This search looks for the share of Nb replaced by Mo at which the lattice parameter c of NbN (WC type) equals 2.8485 Å within 0.0010 Å. Each run is an SOGGA calculation in VASP. Calculations can be run at 0, 5.56, 12.5 and 25 %, but not at values in between or beyond these.

The run at 25 % comes first and gives 2.8297 Å. Because the first run, at the end of the range, gave a value that was too low, I could only move in one direction. I chose 12.5 % and obtained 2.8382 Å. The change helped but not enough. Going on to 5.56 %, I get 2.8457 Å. The direction was right, but the step fell short, so the next run is at 0 %. It yields 2.8492 Å. With that, the target is met and no further runs are needed.